The task is to identify which of 15 films with (110) faces has an electron affinity of 4.39 eV, within 0.08 eV. The electron affinity is calculated with PBEsol in GPAW, one candidate at a time. The candidates and their mean nearest-neighbour distance, as known from earlier calculations, are given in the table below.

| candidate | crystal structure | film | mean nearest-neighbour distance (Å) |
|---|---|---|---|
| GeSe2(110) | I-42d | 8.2 Å | 2.298 |
| CsKSe(110) | half-Heusler | 5.7 Å | 3.256 |
| SrTe(110) | rock salt | 11.7 Å | 3.245 |
| ZnS(110) | zinc blende | 13.3 Å | 2.287 |
| CsYHgSe3(110) | Cmcm | 4.1 Å | 2.729 |
| Cs2NaScI6(110) | Fm-3m | 16.8 Å | 3.094 |
| AlSb(110) | zinc blende | 13.1 Å | 2.654 |
| Sn2SeS3(110) | Imm2 | 5.2 Å | 2.496 |
| Al5As2P3(110) | – | 10 Å, As at the surface | 2.362 |
| AlAs(110) | zinc blende | 6.0 Å | 2.449 |
| CdSe(110) | zinc blende | 6.4 Å | 2.585 |
| ScCuSe2(110) | I-42d | 4.0 Å | 2.420 |
| SiS2(110) | I-42d | 7.6 Å | 2.074 |
| Si2GeC(110) | I-42d | 3.5 Å | 1.935 |
| CdSnAs2(110) | I-42d | 8.6 Å | 2.594 |

Among films with (110) faces, a larger mean nearest-neighbour distance has in earlier results mostly gone with a smaller electron affinity, and the selection is guided accordingly.

The search begins with CsYHgSe3(110), which gives 3.11 eV. The value is below the target. A smaller mean nearest-neighbour distance is therefore sought, and ZnS(110) (2.287 Å) is calculated next, giving 3.72 eV. This is too low, so a crystal with a smaller mean nearest-neighbour distance is taken next. The choice is SiS2(110), with a mean nearest-neighbour distance of 2.074 Å, and it gives 4.43 eV. It is thus the crystal that was sought, and the search ends here.